For SiGe (Cm), the biaxial strain in the (001) plane is adjusted until the mean nearest-neighbour distance comes to 2.422 Å, within 0.001 Å. The mean nearest-neighbour distance is calculated with PBE in VASP 6.6.1. Runs are available only at 0, +1, +2 and +3 %.

At 0 %, the first run gives 2.404 Å. So far the result is too low. Because stretching a crystal usually moves its atoms apart, the search moved to +1 %. That run gave 2.413 Å. A linear estimate from the last two runs puts the target near +2.0 %. The closest setting is +2 %, which gives 2.423 Å. This meets the target. At +2 %, the value is 2.423 Å.